We search among 14 crystals of space group R-3 for one with a mean nearest-neighbour distance of 2.428 Å. A difference of 0.030 Å is allowed. Each candidate is calculated in turn with PBEsol in VASP 6.6.1. For each candidate we already know the mean atomic mass:

```
candidate      mean atomic mass (u)
Ir3RuSe8                        109
MnSnO3                           44
Na6InAuS4                        48
Li8SnO6                          18
AlFeBi2O6                        60
SrSnO3                           51
Zr3Hf3AlPb                      130
FeCo12Ir                         68
Li8PbO6                          24
Y2AlGaO6                         37
Sr6Li2SbAsO12                    42
La4ZrHf2O12                      63
CoNiS3                           43
RbPF6                            29
```

Earlier results hold a useful hint for crystals of space group R-3. Those with a higher mean atomic mass tend to have a larger mean nearest-neighbour distance. So the mean atomic mass guides the search. First we calculate SrSnO3. Its mean nearest-neighbour distance is 2.145 Å. This is too low. So we pick a crystal with a higher mean atomic mass: La4ZrHf2O12, with 63 u. It gives 2.132 Å. This goes against our guide. The result for La4ZrHf2O12 is further from the target. Clearly the mean atomic mass does not decide everything. The search goes on. Being below the target, this calls for a candidate with a higher mean atomic mass. Ir3RuSe8, at 109 u, gives 2.464 Å. The result is too high. A crystal with a lower mean atomic mass should help. We choose FeCo12Ir, at 68 u, and get 2.436 Å. With this crystal the search is complete.